## Adjusting the strain along [001] under uniaxial stress to reach a set minimum direct gap in Li3PSe2S2 (Fmm2)

The strain along [001] under uniaxial stress at which the minimum direct gap of Li3PSe2S2 (Fmm2) attains 1.737 eV, within 0.009 eV, was located by means of PBE calculations in the unnamed code. Runs are available at -4.5, -3, -1.5 and 0 % and at no other settings.

The first run was performed at 0 % and gave 1.799 eV.

An extreme setting was used for the first run, and its value exceeded the target. The remaining candidates therefore all lay to one side of it. Moving to -1.5 % gave 1.742 eV.

The result is within the tolerance, and no further runs were needed. In total the search took two runs.